**Targeting a specified maximum zone-centre phonon frequency without LO shift in LiGaTe2 (I-42d) through control of pressure**

The aim is to find the pressure at which the maximum zone-centre phonon frequency without LO shift of LiGaTe2 (I-42d) reaches 344.04 cm⁻¹, within 2.00 cm⁻¹. This is determined by a series of PBEsol calculations in VASP. Within this study, a crystal can be evaluated at 0, 0.5, 1 and 2 GPa only.

A first calculation is made at 0 GPa and returns 320.64 cm⁻¹. The first run lay at the limit of the available settings, and its value is too low. Of the settings left, 1 GPa is taken next. The result is 344.37 cm⁻¹. This agrees with the target of 344.04 cm⁻¹ within the tolerance, and the search ends after two runs. An interpolation between runs places the exact value of 344.04 cm⁻¹ at approximately 0.986 GPa.